## Biaxial strain in the (0001) plane needed for a given minimum direct gap in Ga5As4P (R3m)

Ga5As4P (R3m): the biaxial strain in the (0001) plane that gives a minimum direct gap of 0.220 eV within 0.009 eV is sought. Each run uses PBE in CP2K 2026.2. We can compute at -1, -0.5, 0, +0.5 and +1 %, and at no setting in between.

Run 1: 0 %, result 0.322 eV.

The value is above target. To find the direction, a second run at -0.5 % gives 0.360 eV.

Straight-line estimate: +1.34 %. Next run at +1 %, the nearest available, returns 0.225 eV.

That meets the target of 0.220 eV within tolerance. Search closed after three runs.